# Finding the biaxial strain in the (0001) plane at which W2Te2SeS (P3m1) reaches a target effective hole mass

For W2Te2SeS (P3m1), the biaxial strain in the (0001) plane is varied until the effective hole mass comes to 0.77 mₑ, within 0.03 mₑ. The calculations use GLLB-SC in GPAW 26.7.0. All calculations start from structures previously relaxed with r2SCAN+D3(BJ). The available settings are -3, -1.5, 0 and +1.5 %, and runs at any other setting are not possible.

A first calculation at -1.5 % yields 1.02 mₑ.

Too high. To find the direction, a second run follows at -3 %, giving 1.32 mₑ.

A linear estimate from the last two runs puts the target near -0.2 %. The next run is at 0 %, the closest setting available, and gives 0.87 mₑ.

The direction was right, but the step was too short. Continuing to +1.5 % gives 0.77 mₑ.

That meets the target of 0.77 mₑ. Search complete.